### A search of crystals that contain zinc for a specified band gap

Among 10 crystals that contain zinc, one is sought whose band gap equals 2.54 eV within 0.10 eV. The candidates are calculated one after the other with HSE06@PBE in GPAW 26.7.0. The structures entering these calculations were taken from an earlier relaxation with PBEsol.

The table below lists the mean atomic mass of each candidate, which is already known.

\begin{tabular}{lrr}
\hline
candidate & structure & mean atomic mass (u) \\
\hline
Zn2SiO4 & I-42d & 31.8 \\
Mg2ZnCdO4 & P-4m2 & 36.3 \\
MgZn5Se6 & R3 & 68.8 \\
Ba2ZnWO6 & Fm-3m & 62.0 \\
ZnCdTeSe & Cm & 96.1 \\
Zn3PbTe2Se2 & Cm & 102.1 \\
Zn4TeSe3 & Amm2 & 78.3 \\
Zn2CdHgS4 & P3m1 & 71.5 \\
ZnTe & P6\_222 & 96.5 \\
Mg4Zn3O7 & C2/m & 29.0 \\
\hline
\end{tabular}

Among crystals that contain zinc, the band gap has in earlier results mostly fallen as the mean atomic mass rises, and the search is guided accordingly.

The first crystal calculated is Mg2ZnCdO4, with a result of 2.98 eV. Since the value is too high, a candidate with a higher mean atomic mass is chosen, namely Ba2ZnWO6 (62.0 u). The calculation gives 4.83 eV. The result for Ba2ZnWO6 moved away from the target, contrary to the rule of thumb. The mean atomic mass is therefore not all that determines the result. The search continues. To lower the result, the search moves to a higher mean atomic mass: Zn3PbTe2Se2, with 102.1 u, gives 1.47 eV. A straight line through the last two results puts the target at a mean atomic mass of about 89.3 u. Of the crystals left, ZnCdTeSe comes nearest, with 96.1 u. It gives 0.97 eV. The rule of thumb fails for ZnCdTeSe, whose result moved away from the target. The mean atomic mass is thus not decisive on its own, and further candidates are calculated. To raise the result, the search moves to a lower mean atomic mass: MgZn5Se6, with 68.8 u, gives 2.53 eV. This lies within the tolerance, and the crystal is accordingly the one sought.